Screening films with (11-20) faces for a target ionisation energy

The aim of this numerical experiment is to find, among 11 films with (11-20) faces, one whose ionisation energy is 4.3 eV within 0.1 eV. The ionisation energy is calculated with PBEsol in VASP, one candidate at a time. Values of the band gap from earlier calculations are available for all candidates and are listed below.

| candidate | crystal structure | film | band gap (eV) |
|---|---|---|---|
| Ga4InSb5(11-20) | R3m | 8.8 Å | 0.5 |
| Al3Ga2Sb4As(11-20) | R3m | 4.3 Å | 1.3 |
| Na2Li2TeSe(11-20) | R3m | 9.4 Å | 2.2 |
| GaBN2(11-20) | R3m | 4.3 Å | 0.7 |
| Y2CoAgSb2(11-20) | R3m | 4.6 Å | 0.2 |
| ZnAlPS(11-20) | R3m | 5.7 Å | 1.2 |
| BeGeAs2(11-20) | P3m1 | 3.8 Å | 1.4 |
| CdSiTeC(11-20) | R3m | 3.9 Å | 1.4 |
| GeSn(11-20) | wurtzite | 8.6 Å, H-capped | 1.1 |
| Zn4TeS3(11-20) | P3m1 | 9.8 Å | 1.7 |
| GaSb(11-20) | wurtzite | 12.9 Å | 0.7 |

The choice of candidate follows a trend seen in earlier results for films with (11-20) faces: where the band gap is larger, the ionisation energy is mostly higher as well. For GaBN2(11-20), with which the search opens, the result is 5.0 eV. The result is above the target, so we continue with Y2CoAgSb2(11-20), a candidate with a smaller band gap (0.2 eV), and obtain 3.5 eV. By a straight line through the last two results, the target lies near a band gap of 0.5 eV. Ga4InSb5(11-20) comes closest among the rest (0.5 eV) and gives 4.6 eV. With the target set at 4.3 eV, the computed values and the rule behind the search indicate that the crystal sought should have a band gap somewhere between 0.2 eV and 0.5 eV. None of the untried candidates lies in that range, so the search ends after three runs. The result that came nearest was 4.6 eV, obtained for Ga4InSb5(11-20).